# Controlling the volume per atom of AlGa2P3 (Cm) with the biaxial strain in the (010) plane

The question is at which biaxial strain in the (010) plane the volume per atom of AlGa2P3 (Cm) reaches 19.93 Å³, within 0.04 Å³. I answered it with PBEsol calculations in VASP. Calculations can only be done at -1, 0, +1 and +2 %.

I started at 0 %, which gives 20.21 Å³. So far the value is too high. The next setting follows from the fact that stretching a crystal usually gives it more volume, which points to −1 %. Its result is 19.94 Å³. This is close enough to 19.93 Å³, and the search ends after two runs.